I searched 10 crystals that contain lead for one with a formation energy of -0.584 eV/atom, allowing 0.100 eV/atom either way. The formation energy of each candidate came from a separate r2SCAN calculation in the unnamed plane-wave code.

Here is the volume per atom of each candidate, taken from earlier calculations:

| candidate | structure | volume per atom (Å³) |
|---|---|---|
| Si3SnPbC3 | Pm | 16.095 |
| SrPbO2 | P-3m1 | 17.231 |
| SrZr2PbO6 | Pmm2 | 14.499 |
| AgPbBO4 | I-4 | 13.944 |
| Ca3PbF8 | Pm-3m | 14.392 |
| SnPb3S4 | C2/m | 26.139 |
| GeSnPb6 | P-42m | 38.540 |
| Cd2Pb2Te3Se | P3m1 | 39.022 |
| Pb3SeS2 | I4/mmm | 27.620 |
| CaZr2PbO6 | Pmm2 | 14.393 |

Earlier results for crystals that contain lead show that those with a larger volume per atom mostly have a higher formation energy. That gives a sensible way to choose which candidate to try.

For the first run I took GeSnPb6, and the result is 0.185 eV/atom. The value is too high. Going to a smaller volume per atom leads to Pb3SeS2 at 27.620 Å³, which gives -0.681 eV/atom. That is close enough to -0.584 eV/atom, so the search stops with this crystal.